## Solving for the pressure at which NaCl (rock salt) reaches a target band gap

We seek the pressure at which NaCl (rock salt) has a band gap of 6.16 eV, within 0.03 eV. The calculations use rSCAN in Quantum ESPRESSO 7.5. The crystal structures were relaxed beforehand with r2SCAN. The available settings are 0, 1, 2, 3 and 4 GPa. No others can be used.

At 0 GPa, the first run yields 5.89 eV.

An extreme setting was tried first. The value there is too low. Only one direction is left open. Setting 2 GPa is run next. It yields 6.17 eV.

Target reached: at 2 GPa, the value is 6.17 eV. The search needed two runs.

An interpolation between the runs puts exactly 6.16 eV at about 1.93 GPa.